I searched for the biaxial strain in the (0001) plane at which the mean nearest-neighbour distance of GaIn3Se3S (P3m1) comes to 2.593 Å, with a tolerance of 0.001 Å, running SevenNet-l3i5+D3(BJ) in SevenNet. I can only run the calculations at -1.5, -0.75, 0, +0.75 and +1.5 %, so the answer has to come from one of those settings.

First I tried -0.75 %. That gives 2.573 Å. So far the value is too low. We know that stretching a crystal usually moves its atoms apart, so the next setting I tried was 0 %. It gave 2.579 Å. Fitting a straight line to the last two points puts the target near +1.75 %, so I ran the closest available setting, +1.5 %, and got 2.593 Å. That is within the tolerance, so I stopped there.